**Finding a target minimum direct gap among crystals of space group Cmcm**

Among 9 crystals of space group Cmcm, which one comes to a minimum direct gap of 3.16 eV, within 0.20 eV? To find out, PBEsol calculations are run in the unnamed code, one crystal at a time.

For each candidate, the formation energy is already available from earlier work. The table lists them.

| candidate | formation energy (eV/atom) |
|---|---|
| ZrAl2O5 | -3.16 |
| BaMgSO | -2.27 |
| KY2CuS4 | -1.73 |
| SrBiIO2 | -1.95 |
| AgBF4 | -2.27 |
| NaMgF3 | -3.21 |
| BaZnSO | -1.87 |
| CaNiO2 | -1.90 |
| Ga2O3 | -1.68 |

In previous results for crystals of space group Cmcm, the minimum direct gap is mostly smaller when the formation energy is higher. That trend guides which candidate to try. We start with CaNiO2. Its minimum direct gap comes out as 0.51 eV. The value falls short, so the next choice is AgBF4, with a lower formation energy of -2.27 eV/atom. It comes out at 3.13 eV. So this crystal meets the target 3.16 eV, and no further candidates need to be checked.